Finding a set maximum zone-centre phonon frequency without LO shift among crystals of space group P3m1

Question: which of 8 crystals of space group P3m1 has a maximum zone-centre phonon frequency without LO shift of 270.92 cm⁻¹, within 10.00 cm⁻¹? The maximum zone-centre phonon frequency without LO shift is calculated with PET-OMat-S in UPET, one candidate at a time.

The bulk modulus of each candidate is known from earlier calculations. The table lists them.

| candidate | bulk modulus (GPa) |
|---|---|
| Cd2Hg6Se3S5 | 46.5 |
| AlIn2AsP2 | 60.4 |
| ZnCdHgS3 | 55.1 |
| Ti2NbCN2 | 264.8 |
| HfTiNbN3 | 264.2 |
| Ti8Al2C3N3 | 178.1 |
| TaWMoP3 | 212.3 |
| Mn5HgTe4Se2 | 35.0 |

The choice follows a trend seen in earlier results for crystals of space group P3m1. There, a higher bulk modulus mostly means a higher maximum zone-centre phonon frequency without LO shift.

1. Ti2NbCN2 is calculated first. It gives 628.29 cm⁻¹.
2. This is too high. The next candidate is AlIn2AsP2, whose bulk modulus is lower, at 60.4 GPa. It gives 360.86 cm⁻¹.
3. Too high, so the search moves to a lower bulk modulus. Cd2Hg6Se3S5 has 46.5 GPa and gives 258.80 cm⁻¹.
4. Linear estimate: a bulk modulus of about 48.2 GPa. Nearest remaining candidate: ZnCdHgS3, with 55.1 GPa. Result: 305.18 cm⁻¹.

Status: no match. Expected bulk modulus range: 46.5 GPa to 55.1 GPa, from the results so far and the search rule. Untried candidates in this range: none. Closest result: Cd2Hg6Se3S5, with 258.80 cm⁻¹.